### Matching a target elastic constant C11 within crystals of four elements

Among 12 crystals of four elements we look for a crystal whose elastic constant C11 is 303 GPa to within 8 GPa. Each candidate is calculated separately with SevenNet-l3i5, using SevenNet 0.13.0.

The mean nearest-neighbour distance of each candidate is known from earlier calculations and is listed below.

| candidate | mean nearest-neighbour distance (Å) |
|---|---|
| Fe2RuSbO6 (R3) | 2.050 |
| InAg2AuPd (R3m) | 2.844 |
| Zr10AlCd6Sn (P-31m) | 2.943 |
| CsZr2BiO6 (P4/mmm) | 2.262 |
| VAlSi2S2 (P4mm) | 2.443 |
| LaTiBiO6 (P312) | 2.063 |
| Al2GaInO6 (P-3m1) | 1.934 |
| Mg4Te2SeS (P4/mmm) | 2.749 |
| GaCu2IN2 (I-4m2) | 2.182 |
| KGdRu2O6 (P4/mmm) | 2.123 |
| TiZn2SiO6 (P4/mmm) | 1.944 |
| Al2CuHgO4 (P-6m2) | 1.960 |

For crystals of four elements, earlier results suggest that a larger mean nearest-neighbour distance usually comes with a lower elastic constant C11, so the choice follows that trend.

For KGdRu2O6, chosen first, the result is 287 GPa.

The value is too low. Moving to a smaller mean nearest-neighbour distance, we calculate Fe2RuSbO6, whose mean nearest-neighbour distance is 2.050 Å, and obtain 298 GPa.

The search ends here after two runs: this crystal meets the target.